**Selection of crystals of space group I4mm that contain oxygen by band gap**

Among 13 crystals of space group I4mm that contain oxygen, one with a band gap of 3.392 eV, within 0.100 eV, was sought. Candidates were calculated one after another with PBE, using SIESTA.

Below, each candidate is listed with its formation energy, taken from earlier calculations.

```
candidate  formation energy (eV/atom)
LuMgAlO4                       -2.431
KLaIrO4                        -1.875
SrCaTiO4                       -3.193
LaScPbO4                       -2.792
SrCaIrO4                       -2.047
SrLaAlO4                       -3.211
SrLaInO4                       -2.521
SrLuGaO4                       -2.757
SrCaMoO4                       -2.597
NaLaIrO4                       -1.862
Y4Br3ClO4                      -3.131
SrCaRuO4                       -2.211
SrLaScO4                       -3.382
```

For crystals of space group I4mm that contain oxygen, earlier results indicated that the band gap was mostly smaller where the formation energy was higher. This rule guided the search.

NaLaIrO4 was calculated first. Its band gap was 0.000 eV.

A candidate with a lower formation energy was needed because the result was too low. LaScPbO4, with -2.792 eV/atom, gave 2.146 eV.

A straight line through the last two results put the target at a formation energy of about -3.332 eV/atom. Of the remaining candidates, SrLaScO4 came nearest, at -3.382 eV/atom, and it gave 3.333 eV.

The search ended here, since this was the crystal that had been sought.